**HfTeSe (C2/m): mean nearest-neighbour distance against biaxial strain in the (100) plane**

Runs with rVV10 in the unnamed plane-wave code are used to find the biaxial strain in the (100) plane at which HfTeSe (C2/m) reaches a mean nearest-neighbour distance of 2.7618 Å. A deviation of up to 0.0010 Å is accepted. Calculations can be done for -1.5, -0.75, 0, +0.75 and +1.5 % and for no other setting.

First run: at 0 %, the value is 2.7726 Å.
So far the result is too high. Since stretching a crystal usually moves its atoms apart, the next run uses -1.5 %. The result is 2.7613 Å.
This is close enough to the target of 2.7618 Å. The search is complete.